The target is a work function of 4.105 eV for TiSi (Pnma), with a tolerance of 0.020 eV. We vary the thickness of a film with (010) faces and compute each setting with PBE in VASP. We restrict the calculations to the settings 3.6, 5.5, 7.3 and 9.1 Å, since the setup admits no others.

We begin with a run at 9.1 Å. It gives 3.907 eV.

With the first setting at the edge of the range and its value too low, the search has only one direction to go. It proceeds to 7.3 Å, which gives 3.946 eV.

The value moves toward the target but falls short, so we go further, to 3.6 Å, and obtain 4.290 eV.

The target lies between the results at 3.6 Å and 7.3 Å, so we run next at 5.5 Å, between them. It gives 4.095 eV.

With 4.095 eV at 5.5 Å, we reach the target of 4.105 eV. We stop after four runs.